The mean nearest-neighbour distance of MgNiO2 (R-3m) should reach 2.127 Å within 0.002 Å. The biaxial strain in the (0001) plane is varied to find the point. Method: rigid-ion Morse, program: LAMMPS. The available settings are -2.4, -1.2, 0, +1.2 and +2.4 %. No others can be run.

At 0 %, the first calculation gives 2.104 Å. The value so far is too low. It is known that stretching a crystal usually moves its atoms apart. So the next setting is +1.2 %. It gives 2.115 Å.

By a straight line through the last two results, the target lies near +2.5 %. +2.4 % is the closest setting available. It yields 2.127 Å. This lies within the tolerance. The search ends.